Calculations with PBEsol in Quantum ESPRESSO are used to locate the biaxial strain in the (0001) plane at which GeC (R-3m) has a strain normal to the plane of -0.324 %, within 0.040 %. Calculations are available only at -2.4, -1.2, +1.2 and +2.4 %.

Beginning at -1.2 %, the calculation returns 0.217 %. So far the value is too high. It is known that a crystal that is stretched in a plane usually gets thinner across it. The next run accordingly used +1.2 % and obtained -0.202 %. A straight line through the last two runs reaches the target at about +1.9 %. The nearest available setting is +2.4 %, which gives -0.394 %. The neighbouring settings +1.2 % and +2.4 % give results on either side of -0.324 %, both outside the tolerance. No setting in the search satisfies it. The best available is +2.4 %, with -0.394 %, while a linear estimate puts the target at about +2.0 %.